A target band gap among crystals that contain hafnium

For 11 crystals that contain hafnium, the question is which one has a band gap of 3.3 eV, give or take 0.2 eV. The band gap of each candidate is calculated in turn with LDA in SIESTA. For the crystal structures, a prior relaxation with PBEsol was used. Already available for all candidates is the mean atomic mass, given in this table.

```json
[
  {"candidate": "Zr2HfSnS8 (I-4)", "mean atomic mass (u)": 61.3},
  {"candidate": "Zr3HfO8 (Pmm2)", "mean atomic mass (u)": 48.3},
  {"candidate": "HfTa3Se5O3 (Pmm2)", "mean atomic mass (u)": 97.0},
  {"candidate": "HfCrNO (R3m)", "mean atomic mass (u)": 65.1},
  {"candidate": "Ba2HfTiO6 (Pmm2)", "mean atomic mass (u)": 59.7},
  {"candidate": "ZrHfPb2O6 (Pm)", "mean atomic mass (u)": 78.0},
  {"candidate": "Zr2HfSiO8 (I-4)", "mean atomic mass (u)": 43.1},
  {"candidate": "MgHf2O5 (Cmcm)", "mean atomic mass (u)": 57.7},
  {"candidate": "HfBr2 (fluorite)", "mean atomic mass (u)": 112.8},
  {"candidate": "Hf3SiO8 (Amm2)", "mean atomic mass (u)": 57.6},
  {"candidate": "Ca2Hf2S3O3 (Fmm2)", "mean atomic mass (u)": 58.1}
]
```

Guided by earlier results for crystals that contain hafnium, the search assumes that a higher mean atomic mass mostly means a smaller band gap.

1. First in line is HfTa3Se5O3, with a band gap of 0.0 eV.
2. Too low. The search turns to Ca2Hf2S3O3, whose mean atomic mass of 58.1 u is lower, and finds 1.4 eV.
3. That is too low, so a crystal with a lower mean atomic mass comes next: Zr2HfSiO8, with 43.1 u. It gives 4.1 eV.
4. By a linear estimate from the last two results, the target corresponds to a mean atomic mass of about 47.5 u. Among those left, Zr3HfO8 is nearest with 48.3 u. It gives 4.0 eV.
5. Too high. The search turns to Hf3SiO8, whose mean atomic mass of 57.6 u is higher, and finds 3.4 eV.

This crystal is the one that was looked for, found after five runs.